This section determines, by PBEsol calculations in VASP 6.6.1, the biaxial strain in the (110) plane that brings the density of KMgP (P4/nmm) to 2.29 g/cm³ with a tolerance of 0.01 g/cm³. The set of permitted settings is limited to -4.5, -3, -1.5 and 0 %, and any run must use one of these.

Run one is made at 0 % and gives 2.13 g/cm³. The value so far is too low. Since stretching a crystal usually lowers its density, the next setting lies on the side this indicates, and -1.5 % gives 2.18 g/cm³. On a linear estimate from the two most recent runs, the target lies near -4.8 %. A run at -4.5 %, the nearest available setting, gives 2.29 g/cm³. With this the target of 2.29 g/cm³ is met to within tolerance, and no further runs are needed.